The search ran over 13 crystals that contain sulfur, looking for a Young's modulus of 24 GPa within 4 GPa. Candidates were calculated one after another with PBEsol in VASP.

Here is the volume per atom for each candidate, as known from earlier calculations.

| candidate | structure | volume per atom (Å³) |
|---|---|---|
| Mg2SeS | R-3m | 18.756 |
| In3Te2S | P-3m1 | 26.661 |
| In2S3 | Cc | 25.399 |
| Mg3SeS2 | I-4m2 | 23.678 |
| K4Li4Te3S | I4mm | 27.282 |
| Sc2Ni3S2 | R-3m | 14.533 |
| TiS2 | I-42d | 24.080 |
| MgHgS2 | P4/mmm | 19.203 |
| Mg3TeSeS | Imm2 | 27.014 |
| In2CuAsS2 | I-4m2 | 23.142 |
| Cs2ZnS2O6 | R-3m | 16.531 |
| Ce2ZrS6 | P-3m1 | 21.468 |
| RbKS | P4/nmm | 32.636 |

For crystals that contain sulfur, earlier results suggested that when the volume per atom was larger, the Young's modulus was mostly lower. That steered the choice. Our first calculation was for In2S3 and gave a Young's modulus of 33 GPa. To bring the value down, the next pick had a larger volume per atom. It was In3Te2S, whose volume per atom was 26.661 Å³, and the result was 37 GPa. Against the rule, In3Te2S ended up further from the target, a reminder that volume per atom was not everything. We carried on. Since the result was above the target, we moved to a larger volume per atom and took K4Li4Te3S (27.282 Å³), which gave 32 GPa. Since the result was above the target, we moved to a larger volume per atom and took RbKS (32.636 Å³), which gave 21 GPa. That matched the target of 24 GPa, and the search ended after four runs.